# A target ionisation energy among sheets that contain hafnium

The question: which of 16 sheets that contain hafnium has an ionisation energy of 8.16 eV, within 0.05 eV? The ionisation energy is calculated with PBE in GPAW, for one candidate at a time. Structural relaxation was done first, with PBEsol, not with the method used for the values here.

Each candidate's band gap is already known from earlier work. Here they are.

```
candidate	band gap (eV)
Hf6Te5SeS6	0.27
Hf2TiSe6	0.00
HfSn3Se8	0.31
Hf3TeSe2S3	0.51
HfSe3	0.22
ZrHfP2I2	1.17
HfTeS	0.22
HfSn3Se3S5	0.44
ZrHfP2Cl2	1.20
Hf4Se3S5	0.73
Hf2SnO6	3.42
Hf2SeS3	0.74
ZrHfS6	1.06
Hf3Se2S4	0.81
ZrHfS4	1.09
HfSe2	0.50
```

In sheets that contain hafnium, band gap and ionisation energy mostly move together. Those with a larger band gap tend to have a higher ionisation energy. We choose with this in mind.

The first candidate is Hf2TiSe6. Its ionisation energy comes out at 5.20 eV. Too low. The next candidate should have a larger band gap. We take ZrHfP2Cl2 (1.20 eV), which gives 5.82 eV. The value falls short. We choose Hf2SnO6 next, since its band gap, 3.42 eV, is larger. It gives 8.17 eV. That is the crystal we wanted. It took three runs.